**Finding the biaxial strain in the (0001) plane that gives Pb6SeS5 (P-3m1) the right strain normal to the plane**

This search looks for the biaxial strain in the (0001) plane that brings the strain normal to the plane of Pb6SeS5 (P-3m1) to 2.78 %, to within 0.30 %, using PET-OMat-S in UPET 0.3.1. Runs are available at -2.4, -1.2, +1.2 and +2.4 % and at no other settings.

To begin with, a run at +1.2 % gives -1.32 %. It is known that a crystal that is stretched in a plane usually gets thinner across it. Since the value found so far is too low, the search shifts accordingly to -2.4 %, where the result is 2.62 %. This is within the tolerance of the target value, so no further runs are needed.